# Selecting among crystals that contain nitrogen by basal-plane phonon-limited hole mobility at 300 K

To find a crystal with a basal-plane phonon-limited hole mobility at 300 K of 79.0 cm²/(V s) within 4.0 cm²/(V s) among 10 crystals that contain nitrogen, candidates are calculated one after another with r2SCAN in VASP 6.6.1. The mobility also draws on other calculations: HSE06 bands from VASP, and GGA electron–phonon couplings from Quantum ESPRESSO. The table below lists the effective hole mass of every candidate, taken from earlier calculations.

| candidate | structure | hole mass (mₑ) |
|---|---|---|
| ZnMoN2 | P6_3/mmc | 0.8 |
| SrZn2N2 | P-3m1 | 0.3 |
| MgGeN2 | I-42d | 0.6 |
| YScIn2N4 | R3m | 0.4 |
| Sc2AlInN4 | P3m1 | 0.6 |
| Ti2CN4 | P-3m1 | 1.4 |
| BeGeN2 | I-42d | 0.5 |
| Y2AlInN4 | P3m1 | 0.5 |
| Ba2AuN | R3m | 1.2 |
| InSiCN | P3m1 | 0.5 |

Earlier results for crystals that contain nitrogen show that those with a larger effective hole mass mostly have a lower basal-plane phonon-limited hole mobility at 300 K, and this guides the choice of candidates. The first candidate is MgGeN2, with a basal-plane phonon-limited hole mobility at 300 K of 43.9 cm²/(V s). A value that is too low calls for a smaller effective hole mass, so SrZn2N2, whose effective hole mass is 0.3 mₑ, is calculated next, giving 81.2 cm²/(V s). This is the crystal that matches 79.0 cm²/(V s), found after two runs.